Among crystals that contain indium, a crystal with a given band gap

Which of 10 crystals that contain indium has a band gap of 1.364 eV, within 0.050 eV? The band gap is calculated with PBE in VASP for one candidate at a time. Already known for each candidate is the mean atomic mass, given in the following table.

```
candidate,mean atomic mass (u)
In2Au (I4/mmm),142
In2Sb2Te5Se (Cm),119
ZnInNiSn (P3m1),89
Al2InP3 (P3m1),44
BaSrIn2O5 (Cm),59
LiInAsCl (P-6m2),58
Ga3InTe4 (I422),104
Zn2GaInO5 (P6_3/mmc),44
Mg2In2O5 (C2/m),40
Zn2In3Ag3 (P-6m2),100
```

Earlier results for crystals that contain indium show that those with a higher mean atomic mass mostly have a smaller band gap, which guides the choice among these candidates.

For LiInAsCl, the first candidate, the result is 0.000 eV. Since the result is too low, the next candidate has a lower mean atomic mass. This is Mg2In2O5, at 40 u, and it gives 1.750 eV. Next, because the value is too high, comes Al2InP3, whose mean atomic mass of 44 u is higher. Its result is 1.347 eV. The crystal thus meets the target within the tolerance, and the search ended.